### Controlling the band gap of MgZnSnO4 (Imma) with the pressure

We want to find the pressure at which the band gap of MgZnSnO4 (Imma) reaches 3.43 eV, within 0.01 eV. To answer this, we run HSE06@PBE calculations in GPAW 26.7.0. The crystal structures were not relaxed with the same method. That step had already been done with PBEsol. Only the following settings can be computed: 0, 1.5, 3 and 6 GPa.

A first run at 0 GPa gives a value of 3.34 eV. Since the first run sat at an extreme setting and gave too low a value, only one direction is left to search. The next run used 1.5 GPa. It gave 3.38 eV.

Fitting a straight line to the last two points, we expect the target at roughly 3.4 GPa. The closest available choice, 3 GPa, yields 3.43 eV. The result is within the tolerance of the target value, so no further runs are needed. In total the search took three runs.